For ZrGeO4 (I-4m2), the aim is a band gap of 3.14 eV within 0.02 eV, reached by varying the biaxial strain in the (110) plane. The runs use LDA in Quantum ESPRESSO 7.5. Calculations are available only at the settings -1.5, 0, +1.5 and +3 %.

A first calculation at +3 % yields 2.95 eV. The value from the first run, made at the end of the available range, is too low. The search accordingly moves to the settings that remain on one side, beginning with +1.5 %, which gives 3.13 eV. This satisfies the tolerance, which concludes the search.